For HfC (rock salt), I want to know at which strain along [001] under uniaxial stress the density equals 12.745 g/cm³ to within 0.020 g/cm³. I run VASP with PBE at a series of settings to find out. My runs are restricted to -2, -1, 0, +1 and +2 %.

I started at 0 %, which gives 12.608 g/cm³. The value so far was too low. Since stretching a crystal usually lowers its density, I moved to -2 %, on the side this points to, and obtained 12.776 g/cm³. With the target bracketed by -2 % and 0 %, I chose -1 % between them. The result is 12.692 g/cm³. No setting meets the tolerance. The target of 12.745 g/cm³ lies between the results for -2 % and -1 %, which are neighbours among the available settings, but neither result is close enough. The closer of the two is -2 %, at 12.776 g/cm³. A straight line between the two results reaches the target at about -1.6 %.